We vary the thickness of a film with (110) faces for CdO (zinc blende). The goal is an electron affinity of 5.17 eV, within 0.02 eV. The calculations use PBEsol in GPAW. The runs are limited to 5.4, 7.2, 9 and 10.8 Å.

The first run is at 9 Å. It gives 5.23 eV. This value is too high. One run does not show which way to go. So we make a second run at 7.2 Å. It gives 5.17 eV. The result agrees with 5.17 eV within the tolerance. The search ends after two runs.